A minimum direct gap of 3.002 eV is wanted, within 0.100 eV. The candidates are 15 films that contain nitrogen. Each is calculated in turn, with r2SCAN in VASP.

Values of mean nearest-neighbour distance from earlier calculations are available for all candidates. They are shown here.

| candidate | crystal structure | film | mean nearest-neighbour distance (Å) |
|---|---|---|---|
| Ge3N4(0001) | P6_3/m | 7.7 Å | 1.79 |
| Al3As2N(110) | – | 12 Å, N at the surface | 2.19 |
| MgSiN2(010) | Pna2_1 | 16.2 Å | 1.80 |
| InN(11-20) | wurtzite | 3.6 Å | 2.06 |
| Al4PN3(11-20) | P3m1 | 4.9 Å | 1.89 |
| AlGa2N3(100) | Cmc2_1 | 14.2 Å | 1.89 |
| Ca2AuN(110) | Cmcm | 6.8 Å | 2.41 |
| CdSiSbN(11-20) | P3m1 | 5.9 Å | 2.02 |
| ScAl3N4(11-20) | P3m1 | 8.0 Å | 1.87 |
| AlGaPN(11-20) | P3m1 | 3.5 Å | 1.92 |
| ScGaN2(10-10) | R-3m | 5.4 Å | 1.93 |
| HfMoN2O2(001) | C2/m | 13.0 Å | 1.88 |
| In3AsPN(11-20) | P3m1 | 4.0 Å | 2.30 |
| Sc2AlN3(001) | I4/mmm | 13.1 Å | 2.06 |
| InAlN2(11-20) | R3m | 8.3 Å | 1.91 |

It has been found for films that contain nitrogen that, where the mean nearest-neighbour distance is larger, the minimum direct gap is mostly smaller. This guides the search.

The first candidate is AlGa2N3(100). Its minimum direct gap comes out as 2.772 eV.

Too low a value is found. Next comes HfMoN2O2(001), whose mean nearest-neighbour distance is smaller, at 1.88 Å. The result is 1.569 eV.

The result for HfMoN2O2(001) moved away from the target. This goes against the rule of thumb. So the mean nearest-neighbour distance is not all that counts. The search is continued. To bring the value up, I picked MgSiN2(010), with a smaller mean nearest-neighbour distance (1.80 Å), and got 3.811 eV.

Too high a value is found. Next comes ScAl3N4(11-20), whose mean nearest-neighbour distance is larger, at 1.87 Å. The result is 2.946 eV.

A value of 2.946 eV is found for ScAl3N4(11-20). This meets 3.002 eV. All together, four runs were needed.